### Selection among crystals that contain calcium of a crystal with a prescribed maximum zone-centre phonon frequency without LO shift

Among 11 crystals that contain calcium, a crystal is sought whose maximum zone-centre phonon frequency without LO shift is 196 cm⁻¹, to within 20 cm⁻¹. For this purpose the maximum zone-centre phonon frequency without LO shift is calculated candidate by candidate with AM05 using SIESTA 5.4.2. From earlier calculations, the mean nearest-neighbour distance is known for each of the candidates. The table below gives these values.

| candidate | mean nearest-neighbour distance (Å) |
|---|---|
| Ca3ZnF8 (Cmmm) | 2.26 |
| CaBr2 (rutile) | 2.89 |
| CaSn2PbO6 (P4/mmm) | 2.21 |
| Ca3BiCl3 (Pm-3m) | 2.98 |
| KCaZrBiO6 (F-43m) | 2.23 |
| KCaIBr2 (Pmma) | 2.98 |
| SrCaSn2O6 (P4/mmm) | 2.20 |
| CaCd2 (I4/mmm) | 3.07 |
| CaAl2 (I4/mmm) | 2.91 |
| CaCuSb (P6_3/mmc) | 2.79 |
| CaClF (P4/nmm) | 2.55 |

In earlier results for crystals that contain calcium, the maximum zone-centre phonon frequency without LO shift mostly falls as the mean nearest-neighbour distance rises, a larger mean nearest-neighbour distance going with a lower maximum zone-centre phonon frequency without LO shift. This trend guides the selection. As the first candidate, Ca3ZnF8 is taken. Its maximum zone-centre phonon frequency without LO shift comes out as 400 cm⁻¹. This result is too high, so a crystal with a larger mean nearest-neighbour distance is taken next: CaClF, with a mean nearest-neighbour distance of 2.55 Å. It gives 337 cm⁻¹. Since the value exceeds the target, a candidate with a larger mean nearest-neighbour distance is chosen, namely CaCuSb (2.79 Å). The calculation yields 233 cm⁻¹. A straight line through the last two points meets the target at a mean nearest-neighbour distance of about 2.88 Å. The candidate nearest to this among those left is CaBr2 (2.89 Å), which gives 202 cm⁻¹. The result lies within the tolerance of the target, so this is the crystal that was looked for, and the search is concluded after four runs.